## Target effective hole mass within a set of crystals of three elements

Which of 8 crystals of three elements has an effective hole mass of 1.900 mₑ, within 0.040 mₑ? We calculate the effective hole mass for one candidate at a time, with rev-vdW-DF2 in VASP 6.6.1. Before these calculations, all structures had been relaxed with r2SCAN. Known band gap of the candidates, from earlier calculations:

```
candidate         band gap (eV)
AlIn3N4 (Pm)              0.372
CdPbSe2 (P6_3mc)          1.020
Si9Ge2Sn (Cm)             0.327
ZnAu2O4 (I4_1/a)          1.356
Al2BP3 (P3m1)             1.051
AlIn3P4 (Pm)              1.033
Zr3HfSe8 (P1)             0.622
CsAlS2 (C2/c)             3.327
```

The choice is guided by earlier results for crystals of three elements: there, a larger band gap mostly means a larger effective hole mass.

CdPbSe2 comes first and gives 1.236 mₑ.

This is too low, so next is a crystal with a larger band gap: ZnAu2O4, with 1.356 eV. It gives 0.854 mₑ.

Contrary to the rule of thumb, ZnAu2O4 moved the result away from the target. Band gap alone does not decide it, and we go on. Since the value is too low, we pick CsAlS2, whose band gap is larger at 3.327 eV. The result is 1.914 mₑ.

The target of 1.900 mₑ is met, and the search ends with this crystal.